At what share of Br replaced by I does CaBr2 (Pnnm) have a lattice parameter a of 6.481 Å, within 0.030 Å? Calculations with PBEsol in CP2K answer this. The data cover the settings 0, 12.5, 62.5, 75 and 100 % and no others.

The first run, at 75 %, gives 6.933 Å. Too high, and with only one point the trend is unknown. A run at 12.5 % gives 6.543 Å.

Drawing a straight line through the two latest results puts the target near 3 %. At 0 %, the nearest setting, the result is 6.475 Å. With that, the result lies within the tolerance, and the search stops after three runs.